For BiSb3Te3Se3 (Cm), the share of Se replaced by S is varied until the band gap lies within 0.020 eV of 0.341 eV. The band gap at each setting is calculated with LDA in CP2K. Runs are available only at 16.7, 66.7, 83.3 and 100 %.

We begin at 100 % and obtain 0.502 eV. A run at one limit of the range gave a value that is too high. The search can only move inward from there. Next comes 83.3 %, with a result of 0.412 eV. The last two results, joined by a straight line, point to about 70 %. We run the nearest available setting, 66.7 %, and obtain 0.337 eV. The search is complete after three runs, since this value is within the tolerance.